The task is to find the biaxial strain in the (001) plane at which ZrHfSn2S8 (Pm) has a band gap of 0.878 eV, to within 0.007 eV. The calculations use PBE+D3(BJ) in the unnamed code. The calculations can be set up for the following settings and no others: -2, -1, 0, +1 and +2 %.

A first run at 0 % returns 0.836 eV. Since the value is too low and the direction is unknown, we try +1 %. This gives 0.875 eV. The result lies within the tolerance, and the target of 0.878 eV is met after two runs.